## Dependence of the volume per atom of Cd2SeS (P-4m2) on biaxial strain in the (001) plane

The question is at which biaxial strain in the (001) plane the volume per atom of Cd2SeS (P-4m2) comes to 28.086 Å³ to within 0.020 Å³. It is answered by calculations with PBE in CP2K. The protocol allows calculations at -0.75, 0, +0.75 and +1.5 % and at no intermediate or further settings.

The first run is made at 0 % and gives 27.972 Å³. At this stage the result is too low, and stretching a crystal usually gives it more volume. Setting +1.5 % is therefore run next. It gives 28.204 Å³. On a linear estimate the target lies at about +0.74 %. Of the settings available, +0.75 % is nearest. It gives 28.093 Å³. This is within the tolerance, and the search ends.